The biaxial strain in the (0001) plane at which the density of GaAlAs2 (P3m1) attains 4.29 g/cm³, within 0.01 g/cm³, was located by means of GFN1-xTB calculations in tblite 0.8.0. Runs are available at 0, +1.5, +3 and +4.5 % and at no other settings.

The search started at +4.5 %, where the value obtained was 4.19 g/cm³. The value obtained so far was too low. Since stretching a crystal usually lowers its density, the next run used +3 %, which gave 4.29 g/cm³. The result is within the tolerance, and no further runs were needed. In total the search took two runs.